Finding the thickness of a film with (100) faces that gives Na3AsSe4 (P-42_1c) a target mean nearest-neighbour distance

The search looks for the thickness of a film with (100) faces that brings the mean nearest-neighbour distance of Na3AsSe4 (P-42_1c) to 2.5858 Å within 0.0008 Å, using PBE calculations in GPAW. Calculations can be run at 7.4, 11.1, 14.8 and 18.6 Å and at no other settings.

Run 1 at 14.8 Å: 2.5983 Å. To find the direction from a result that is too high, a second run is made at 18.6 Å, giving 2.6009 Å.

The direction was wrong. A run at 11.1 Å, on the other side, gives 2.5979 Å. The direction was right but the step too short. Going further, to 7.4 Å, gives 2.5859 Å. That is close enough to 2.5858 Å, and no further runs are made.